Suppose we need the mean nearest-neighbour distance of Ga3Fe3N4Cl4 (Imm2) to be 2.041 Å, within 0.001 Å. Calculations with PBEsol in VASP tell us which biaxial strain in the (001) plane achieves this. Calculations are available only at the following settings: 0, +0.8, +1.6 and +2.4 %.

Starting at 0 %, the result is 2.038 Å. With the result too low, we can rely on a simple physical fact: stretching a crystal usually moves its atoms apart. The setting that this suggests next is +1.6 %, and it gives 2.045 Å.

A straight line through the last two runs reaches the target at about +0.69 %. The nearest available setting is +0.8 %, which gives 2.041 Å. This is close enough to 2.041 Å to end the search, which took three runs in total.